Here the search is over 13 crystals of space group Cm that contain selenium for a maximum zone-centre phonon frequency without LO shift of 316.63 cm⁻¹, allowing 6.00 cm⁻¹. The calculations are done one at a time with PET-OMat-S+D3(BJ) in UPET.

The volume per atom values below come from earlier calculations, one for each candidate.

| candidate | volume per atom (Å³) |
|---|---|
| Al6Se5S | 23.986 |
| Cd5HgTe3Se3 | 31.779 |
| Hf2Se3S | 23.688 |
| In8Te2Se3S3 | 29.764 |
| ScSb3Te2Se4 | 27.202 |
| Ga2In2Se3S | 26.084 |
| AsPTeSe2 | 23.518 |
| InSb3Te4Se2 | 29.491 |
| Cd5SnSeS5 | 25.890 |
| Bi3SbTe5Se | 32.436 |
| ZnCd5SeS5 | 24.721 |
| TiPtSnSe6 | 22.066 |
| As4Se3S3 | 22.018 |

Earlier results for crystals of space group Cm that contain selenium suggest that a larger volume per atom usually goes with a lower maximum zone-centre phonon frequency without LO shift, and we use that to guide the choice. Starting with Hf2Se3S, the calculated maximum zone-centre phonon frequency without LO shift is 291.50 cm⁻¹. Since the result is too low, I moved to a crystal with a smaller volume per atom, namely TiPtSnSe6 (22.066 Å³), which gives 321.46 cm⁻¹. With this result the crystal counts as a match for 316.63 cm⁻¹, and no further candidates need to be checked.